Screening crystals that contain oxygen for a target band gap

This search identifies, among 13 crystals that contain oxygen, a crystal whose band gap equals 6.4 eV within 0.2 eV, calculating one candidate at a time (PBEsol, GPAW). Before these calculations, each structure was relaxed with PBE. Each candidate's mean atomic mass is available beforehand:

```
candidate                  mean atomic mass (u)
ScFe2RuO6 (R3)                               35
HgReO3 (cubic perovskite)                    87
K2ZrZnO4 (F-43m)                             37
KNaNbSbO6 (F-43m)                            37
CaSnO3 (cubic perovskite)                    41
ScAlSi2O7 (C2)                               22
CrPtO2 (R-3m)                                70
HfTi3O8 (P2)                                 38
Y3AlO6 (R3)                                  39
Sr2TiNbO6 (P4/mmm)                           41
HfNiO3 (R-3)                                 57
RbNaH2O2 (Pm)                                24
SiO2 (P6_3/mmc)                              20
```

The choice is guided by earlier results for crystals that contain oxygen: those with a higher mean atomic mass mostly have a smaller band gap. For HfTi3O8, the first candidate, the band gap is 2.7 eV. To raise the result, the next candidate has a lower mean atomic mass: SiO2 at 20 u, yielding 6.3 eV. This crystal meets the target of 6.4 eV, ending the search after two runs.